The biaxial strain in the (0001) plane at which the strain normal to the plane of Zn2Cd2SeS3 (P3m1) reaches -2.1 %, within 0.2 %, is determined from calculations with PET-OMAD-S in UPET. Runs are possible at -3, -1.5, +1.5 and +3 % only, and no other settings were considered.

The initial run is performed at -1.5 % and gives 1.1 %. The last value was found to be too high. This points to the side of +3 %, because a crystal that is stretched in a plane usually gets thinner across it, and a value of -2.2 % was obtained with that setting. The result therefore agrees with the target of -2.1 % within the tolerance, so no further runs were made. In total, two runs were required. An interpolation between the runs places the exact value of -2.1 % at about +2.86 %.